## Search over pressure for the change in volume per atom of FeS2 (Pa-3)

At which pressure does FeS2 (Pa-3) reach a change in volume per atom of −7.61 %, within 0.30 %? Runs with PBE in GPAW 26.7.0 answer this. Runs are possible only at 5, 10, 15 and 20 GPa.

The first calculation, at 5 GPa, returns −2.90 %. Starting at an end of the range gave a value that was too high. That leaves settings on one side only. The next run uses 10 GPa and gives −5.39 %. A straight line through the last two runs reaches the target near 14.5 GPa. Nearest available setting 15 GPa gives −7.57 %. This is within tolerance of the target, so the search ends.